Aim: find the pressure at which In2TeS (R-3m) has a lattice parameter a of 4.2053 Å, within 0.0020 Å. Method: SevenNet-0, run in SevenNet 0.13.0. Runs are possible only at 0, 0.5, 1 and 1.5 GPa.

First run at 1.5 GPa: the result is 4.1941 Å.
1 GPa is tried next because the value so far is too low and pressure usually shortens the lattice parameters. The result is 4.2058 Å.
The result is within the tolerance. The search is complete after two runs.
Interpolated between runs, the value would be exactly 4.2053 Å at about 1.021 GPa.